Problem: find the biaxial strain in the (001) plane for which the calculated mean nearest-neighbour distance of TiTaRe2 (P2/m) lies within 0.001 Å of 2.682 Å. Method: PBE, in VASP 6.6.1. Only the following settings are available for runs: -1.5, -1, -0.5 and 0 %.

We begin at 0 % and obtain 2.690 Å.

The value so far is too high. Since stretching a crystal usually moves its atoms apart, the next setting should be −1 %. The run at −1 % gives 2.674 Å.

From a straight line through the last two points we estimate −0.50 %. The closest setting available is −0.5 %, giving 2.682 Å.

That is within the tolerance, and the search is complete.

The following table gathers each run mentioned above, arranged in the order in which it was made.

| strain (%) | mean nearest-neighbour distance (Å) |
|---|---|
| 0 | 2.690 |
| −1 | 2.674 |
| −0.5 | 2.682 |